**A computational search of films that contain silicon for a specified ionisation energy**

We search 16 films that contain silicon for one with an ionisation energy of 9.122 eV to within 0.100 eV, computing each candidate in turn with r2SCAN in VASP 6.6.1. The structures used here were obtained from an earlier relaxation with PBE.

Earlier calculations give the band gap of each candidate:

| candidate | crystal structure | film | band gap (eV) |
|---|---|---|---|
| Si5Se2O8(001) | – | 9 Å, Se at the surface | 2.8 |
| Si3F(111) | – | 10 Å, H-capped, F at the surface | 1.1 |
| Si3Cl(111) | – | 10 Å, H-capped, Cl at the surface | 1.2 |
| Si7Te2S12(110) | – | 14 Å, Te at the surface | 1.9 |
| Si5Te2S8(110) | – | 10 Å, Te at the surface | 1.9 |
| Si3SnC4(11-20) | R3m | 8.1 Å | 0.2 |
| Si5PbC6(10-10) | P31m | 14.4 Å | 1.8 |
| Si3GeO8(100) | Cmmm | 9.1 Å | 3.5 |
| Si5SnC2(010) | Cm | 3.6 Å | 1.0 |
| Si4SO7(110) | – | 12 Å, S at the surface | 3.6 |
| MgSiN2(110) | I-42d | 4.9 Å | 2.4 |
| SiCO4(110) | C222_1 | 13.5 Å | 3.7 |
| SiGe(11-20) | wurtzite | 11.9 Å, H-capped | 1.4 |
| Si3N4(0001) | P6_3/m | 4.4 Å | 1.6 |
| PtSiS(001) | P2_13 | 11.7 Å | 0.7 |
| SiSn(100) | Pmm2 | 14.9 Å, H-capped | 0.9 |

The choice of the next candidate follows a trend seen in earlier results for films that contain silicon: a larger band gap mostly accompanies a higher ionisation energy.

The search begins with Si3F(111). Its calculated ionisation energy is 6.959 eV.

To raise the result, the search moves to a larger band gap with Si5Se2O8(001) (2.8 eV), which gives 6.765 eV.

The result for Si5Se2O8(001) moved away from the target, against the rule of thumb, so band gap does not account for everything. Since the value lies below the target, we choose SiCO4(110), a crystal with a larger band gap (3.7 eV). It returns 9.085 eV.

After three runs, this crystal is identified as the one sought.